**Screening films that contain oxygen for a target electron affinity**

Runs with PBE in VASP 6.6.1 are made on 12 films that contain oxygen, one candidate at a time, to find one with an electron affinity of 1.63 eV to within 0.20 eV.

The band gap of each candidate is known from earlier calculations:

```
candidate          crystal structure                   film  band gap (eV)
TaNbO5(010)                   P2_1/m                  5.8 Å            2.4
SnO2(100)                          –  7 Å, O at the surface            1.5
SrMoO4(001)                   I4_1/a                 12.2 Å            3.6
TiSnPb2O6(100)                  I4/m                  8.5 Å            1.7
Cd2SnO4(010)                    Pbam                 15.2 Å            0.5
GaInO3(001)                     C2/m                 17.9 Å            0.5
CsClO3(100)                   Pmn2_1                  6.6 Å            5.2
ZnSnO3(0001)                     R-3                  4.8 Å            2.4
Li3Al2GaO6(10-10)               P31m                  9.3 Å            2.0
AlGaWO6(100)                 P-42_1m                  9.2 Å            1.4
CoCu2O3(100)                    Pmmn                  3.8 Å            0.2
VAlO4(100)                     I-4m2                  5.5 Å            0.8
```

For films that contain oxygen, earlier data show a smaller electron affinity mostly accompanying a larger band gap. That trend informs which candidate comes next.

First up is TaNbO5(010), which gives 3.85 eV. As the result is above the target, the next candidate should have a larger band gap. SrMoO4(001), at 3.6 eV, comes out at 3.55 eV. Above target, hence a candidate with a larger band gap: CsClO3(100), with 5.2 eV, giving 1.13 eV. Stopping here. The target was 1.63 eV, and the results together with the guiding rule put the band gap between 3.6 eV and 5.2 eV. No candidate still to be tried falls within that window. The nearest we got was CsClO3(100)'s value of 1.13 eV.